Among 11 crystals of space group R3, which one has a band gap of 3.5 eV, within 0.2 eV? Calculations with PBEsol in CP2K check one candidate at a time.

Each candidate has a known formation energy from earlier calculations. See the table.

```
candidate   formation energy (eV/atom)
ScAlO3                         −3.3067
Ni3RuSi4                       −0.5828
Al3InO6                        −2.6365
NbCr2AlSe6                     −0.6033
NbCr2AlTe6                     −0.2228
Sc3GaO6                        −3.1708
Si3Ge3N8                       −0.5981
Si5GeSnC5                       0.1268
La5YO9                         −3.4224
NbCr2AlS6                      −0.9282
MnCdAu2Cl6                     −0.6642
```

For crystals of space group R3, those with a higher formation energy mostly have a smaller band gap. This guides the choice.

We begin with NbCr2AlSe6 and get 0.0 eV.

Too low. Next is Sc3GaO6, whose formation energy is lower (−3.1708 eV/atom). The result is 4.3 eV.

A straight line through the last two results puts the target at a formation energy of about −2.6931 eV/atom. Of those left, Al3InO6 comes nearest, with −2.6365 eV/atom. It gives 3.6 eV.

This crystal fits. The search stops here.